The question is at which pressure the volume per atom of Si (diamond) reaches 20.6 Å³, within 0.1 Å³. I answered it with r2SCAN calculations in the unnamed plane-wave code. Only -2, -1, 0, 0.3, 0.7, 1.5, 3, 5, 7.5, 9, 10, 30 and 75 GPa are available as settings for the runs, so intermediate values can't be checked directly.

At 9 GPa, the first calculation comes out at 18.6 Å³. The current value is too low, and pressure lowers the volume per atom. That makes 3 GPa the sensible next step. It gave 19.6 Å³. A straight line through the last two runs hits the target at about -3.00 GPa. The nearest setting available is -2 GPa, which gives 20.6 Å³. That's within the tolerance, so the search is done.